For KLaNb2O6 (P4/mmm), the biaxial strain in the (100) plane is varied until the strain normal to the plane is within 0.07 % of 0.47 %. The runs use MACE-MPA-0 in MACE 0.3.16. Results can be obtained for -1, -0.5, +0.5 and +1 %, and for no setting in between or beyond.

At +1 %, the first calculation gives −0.64 %.

So far the result is too low. It is known that a crystal that is stretched in a plane usually gets thinner across it. This points to +0.5 % as the next setting, and it gives −0.33 %.

The last two runs define a straight line that meets the target at about −0.79 %. Running at the nearest available setting, −1 %, gives 0.69 %.

A linear estimate based on the last two runs gives roughly −0.68 %. The next run uses −0.5 %, nearest to that, and yields 0.34 %.

No setting meets the target. −1 % and −0.5 % are neighbouring settings whose results bracket 0.47 %, but neither lies within the tolerance. The closer one is −0.5 %, with 0.34 %. A straight line between the two results reaches 0.47 % at about −0.69 %.